**Finding the biaxial strain in the (0001) plane that gives ScBe5 (P6/mmm) the right volume per atom**

This search looks for the biaxial strain in the (0001) plane that brings the volume per atom of ScBe5 (P6/mmm) to 10.442 Å³, to within 0.010 Å³, using r2SCAN in VASP 6.6.1. Runs are available at -1.5, -1, -0.5 and 0 % and at no other settings.

Starting at −1 %, the calculation returns 10.266 Å³. So far the result is too low. Physics offers a guide here: stretching a crystal usually gives it more volume. Following that hint, the next run uses −0.5 % and yields 10.350 Å³. A linear estimate from the last two runs points to roughly +0.05 %, so the next run uses the nearest available setting, 0 %, and yields 10.437 Å³. That is within the tolerance, so the search ends there, after three runs.

Here is the full set of runs, in the order in which they were performed.

| strain (%) | volume per atom (Å³) |
|---|---|
| −1 | 10.266 |
| −0.5 | 10.350 |
| 0 | 10.437 |